## Finding the share of Ca replaced by Zn that gives CaTe (NiAs type) a set lattice parameter c

This section looks at the lattice parameter c of CaTe (NiAs type). We look for the share of Ca replaced by Zn where it equals 7.288 Å, within 0.050 Å. All runs use HSE12 in the unnamed code. The runs are limited to 0, 33.3, 50, 83.3 and 100 %.

The first result, at 50 %, is 7.091 Å. This is too low. One run does not show which way to go. So we make a second run at 0 %. It gives 7.638 Å. From the last two runs, a straight line puts the target near 32 %. We use 33.3 %, which is nearest. This gives 7.301 Å. This result is within the tolerance. The search took three runs in total.